## Crystals with the zinc-blende structure: picking a crystal with the desired lattice parameter a

The question is which of these 10 crystals with the zinc-blende structure has a lattice parameter a of 5.93 Å, within 0.05 Å. The lattice parameter a is calculated with CHGNet 0.3.0 in the chgnet package, one candidate at a time. The mean atomic mass is already known for every candidate and is listed below.

| candidate | mean atomic mass (u) |
|---|---|
| NbGe | 82.8 |
| TiGe | 60.2 |
| MgO | 20.2 |
| AlAs | 51.0 |
| GaN | 41.9 |
| CuCl | 49.5 |
| AlP | 29.0 |
| SnC | 65.4 |
| MgS | 28.2 |
| GeTe | 100.1 |

Earlier results for crystals with the zinc-blende structure show that those with a higher mean atomic mass mostly have a larger lattice parameter a. That guides the choice of the next candidate. For MgO, the first candidate, the result is 4.64 Å. That is too low, so the next pick has a higher mean atomic mass: SnC, with 65.4 u. It gives 5.09 Å. The last result lies below the target. Going to a higher mean atomic mass, the choice is GeTe with 100.1 u, giving 6.64 Å. A linear estimate from the last two points places the target near a mean atomic mass of 84.2 u. The nearest candidate left is NbGe (82.8 u), which gives 5.88 Å. That matches the target within the tolerance, so the search stops with this crystal.